The question was at which biaxial strain in the (0001) plane the band gap of La3YO6 (R-3) came to 3.75 eV, within 0.01 eV. This was answered by LDA calculations in CP2K. The crystal structures had been relaxed with PBE before these calculations. Settings available for the runs: -3, -2, -1 and 0 %. Nothing in between could be run.

Started at −3 %. Result: 3.64 eV. The result of the first run, made at an end of the range of settings, was too low. That left only the settings on one side. −2 % was tried next and gave 3.70 eV.

The last two results, joined by a straight line, put the target near −1.2 %. The next run was at −1 %, the closest available, and gave 3.75 eV. This result was close enough to the target of 3.75 eV, within the tolerance, and the search was finished.